**Finding the pressure that gives TiGeO4 (Cmmm) a set lattice parameter b**

Task: find the pressure at which the lattice parameter b of TiGeO4 (Cmmm) reaches 6.457 Å within 0.005 Å, using PBE calculations in CP2K. The calculations can be run at 0, 2.5, 5 and 7.5 GPa and at no other setting.

Start at 2.5 GPa, which gives 6.487 Å. The current value is too high. As pressure usually shortens the lattice parameters, 7.5 GPa is the setting to try next. It gives 6.428 Å. Drawing a straight line through the last two results gives roughly 5.0 GPa. The closest setting, 5 GPa, yields 6.456 Å. This matches 6.457 Å within the tolerance. The search ends after three runs.